For AlGa3Sb4 (Cm), the share of Ga replaced by In was sought at which the Debye temperature equalled 219.66 K to within 2.00 K. All runs used PBE in the unnamed plane-wave code. The calculations could be set up at 0, 33.3, 66.7 and 100 % and at no other settings.

Run one was done at 33.3 % and gave 234.40 K. This was too high. With only one run, the direction was not yet known, so a second run was made at 0 %. It gave 253.12 K. By linear estimate from the two latest runs, the target lay near 60 %. The next run used 66.7 % and gave 219.34 K. This was within the tolerance, and the search ended after three runs.